### On the strain along [0001] under uniaxial stress required for a prescribed mean nearest-neighbour distance of GaBAs2 (R3m)

The question addressed here is at which strain along [0001] under uniaxial stress the mean nearest-neighbour distance of GaBAs2 (R3m) reaches 2.1950 Å, within 0.0010 Å. It is answered by PBEsol calculations in VASP. Calculations can be carried out only at -1.5, 0, +1.5 and +3 %.

The first run, at 0 %, gives 2.1743 Å.

The current value is too low. It is known that stretching a crystal usually moves its atoms apart. The search therefore moves to +1.5 %, which yields 2.1842 Å.

Linear estimation from the last two results places the target near +3.1 %. The closest setting available is +3 %, where the value is 2.1946 Å.

The target, 2.1950 Å, is thus reached within the tolerance after three runs.